Which of these 14 crystals that contain niobium reaches a density of 5.839 g/cm³ (within 0.300 g/cm³)? We check one candidate after another with PBEsol calculations in GPAW. For each candidate the mean atomic mass is already available:

```
candidate    structure  mean atomic mass (u)
NbPt2Te2Se4       C2/m                   117
Li4TiNb3         Im-3m                    44
Ti3Nb3Al2C4       P3m1                    44
Ba2TiNbS6        P-3m1                    61
TaNbIn2Se4       P-6m2                   102
ZrHfTa2NbC5       Imm2                    78
TaNb         CsCl type                   137
KLiNb2O6            R3                    33
ScNbSi4           F222                    42
HfNbRuN3          P3m1                    69
TaNbN2            Pmm2                    75
LaYNb2O8            C2                    45
Nb4InC3       P6_3/mmc                    65
NbCo2Ir         P4/mmm                   101
```

The choice is guided by a trend seen in earlier results for crystals that contain niobium: the ones with a higher mean atomic mass mostly have a higher density.

First up is NbCo2Ir, with a density of 13.200 g/cm³. That is too high, so we pick a crystal with a lower mean atomic mass next: KLiNb2O6, whose mean atomic mass is 33 u. It gives 4.407 g/cm³. Too low, so the next candidate should have a higher mean atomic mass. We take LaYNb2O8 (45 u) and get 5.869 g/cm³. This crystal meets the target of 5.839 g/cm³ within the tolerance, and the search ends.